# Finding the pressure at which MgSn3O4 (P4mm) reaches a target band gap

For MgSn3O4 (P4mm), which pressure brings the band gap to 1.00 eV? We accept a result within 0.02 eV. Calculations are done with rev-vdW-DF2, using Quantum ESPRESSO. Only 0, 0.5, 1 and 1.5 GPa can be used as settings.

The search begins at 0 GPa, where the value is 1.23 eV. The first run used the setting at one end of the range, and its value came out too high. Only settings on one side remain, so 0.5 GPa is next. It gives 1.10 eV. From the last two runs, a linear estimate gives about 0.88 GPa. The closest setting we can use is 1 GPa. This gives 1.00 eV. The result lies within the tolerance, so the search is over.

The table sums up the runs. The rows follow the order of calculation.

\begin{tabular}{lr}
\hline
pressure (GPa) & band gap (eV) \\
\hline
0 & 1.23 \\
0.5 & 1.10 \\
1 & 1.00 \\
\hline
\end{tabular}